# Search over strain along [001] under uniaxial stress for a wanted transverse strain of Ti2SiGe3 (C2)

The transverse strain of Ti2SiGe3 (C2) is to reach -0.113 % within 0.020 %. The strain along [001] under uniaxial stress needed is found by calculations with PBE in GPAW. Runs are possible only at -1, -0.5, +0.5 and +1 %.

At +1 %: -0.227 %.

It is known that a crystal that is stretched in one direction usually shrinks across it. With the value too low, this favours +0.5 %, which gives -0.116 %. The search is complete after two runs, as this result lies within tolerance.